I search 8 crystals of four elements for a minimum direct gap of 1.298 eV, allowing 0.100 eV. One candidate at a time, I compute the minimum direct gap with HSE06 in VASP. All structures were first relaxed with PBEsol, and I used them as they were. I use the known mean atomic mass of the candidates, given in the following table.

| candidate | mean atomic mass (u) |
|---|---|
| RbHf2AlO6 (P4/mmm) | 56.5 |
| LaCN2F (Cmcm) | 39.6 |
| GaInSbP (R3m) | 84.3 |
| KAl2TlH8 (Cmmm) | 25.5 |
| HfTiPb2O6 (Pmm2) | 73.7 |
| AlGaSbAs (Pmm2) | 73.3 |
| Cs2NaYCl6 (Fm-3m) | 59.0 |
| YAlInN3 (C2/m) | 45.5 |

I choose using a trend from earlier results for crystals of four elements: where the mean atomic mass is higher, the minimum direct gap is mostly smaller.

My first choice is RbHf2AlO6, which gives 4.221 eV. The value is too high, so the next candidate is GaInSbP, with a higher mean atomic mass of 84.3 u. It yields 0.755 eV. Linear estimate: a mean atomic mass of about 79.9 u. Among the remaining crystals HfTiPb2O6 is closest, with 73.7 u, and I find 3.630 eV. I made three runs in total. Taken together with the guiding rule, they narrow the mean atomic mass of the wanted crystal to the range between 73.7 u and 84.3 u. Among the candidates still untried, none has a mean atomic mass there, so I end the search without a result. The closest value was 0.755 eV, for GaInSbP.